Target for HfS2 (R-3m): a band gap of 0.680 eV, within 0.006 eV. I vary the share of Hf replaced by Zr and calculate each setting with rev-vdW-DF2 in Quantum ESPRESSO 7.5. My calculations are restricted to 0, 25, 50, 75 and 100 %, so the answer has to come from those runs.

First run at 100 %: 0.665 eV. With the first run at an end of the range and its value too low, only settings on one side remain. I tried 50 % and got 0.723 eV.

The target lies between the results at 50 % and 100 %, so I run 75 % next, between the two. Result: 0.680 eV. The result matches the target of 0.680 eV closely enough, so I end the search.